**Electron affinity among films that contain arsenic**

The target is an electron affinity of 1.7 eV, within 0.1 eV. The candidates are 13 films that contain arsenic. They are calculated one after the other with r2SCAN in the unnamed code. For each candidate, the mean nearest-neighbour distance is known from earlier calculations. The table shows these values.

| candidate | crystal structure | film | mean nearest-neighbour distance (Å) |
|---|---|---|---|
| CuGeAsSe(11-20) | R3m | 3.9 Å | 2.337 |
| GaInSbAs(11-20) | R3m | 8.8 Å | 2.569 |
| GaAs(11-20) | wurtzite | 12.0 Å | 2.429 |
| In5AsP4(11-20) | R3m | 8.5 Å | 2.540 |
| Nb4As3P(010) | Cm | 3.4 Å | 2.462 |
| CsRb4Ca2As3(100) | I4/mmm | 10.9 Å | 3.293 |
| Co2As2O7(110) | C2/m | 5.0 Å | 1.745 |
| Al2In3As5(11-20) | R3m | 6.3 Å | 2.531 |
| In2AsN(11-20) | P3m1 | 7.7 Å | 2.236 |
| In4AsP3(11-20) | P3m1 | 8.4 Å | 2.533 |
| Cs4CdAsP(11-20) | R3m | 15.5 Å | 3.083 |
| BAs(110) | zinc blende | 8.5 Å | 2.033 |
| Ga2InAs3(100) | I-4m2 | 4.2 Å | 2.431 |

Earlier results for films that contain arsenic show that a larger mean nearest-neighbour distance mostly goes with a smaller electron affinity. This guides the choice among these candidates. The first candidate is In2AsN(11-20). Its electron affinity comes out at 4.6 eV. Too high. Next comes CsRb4Ca2As3(100), whose mean nearest-neighbour distance is larger at 3.293 Å. Its result is 1.7 eV. The result matches the target within the tolerance. The search ends with this crystal after two runs.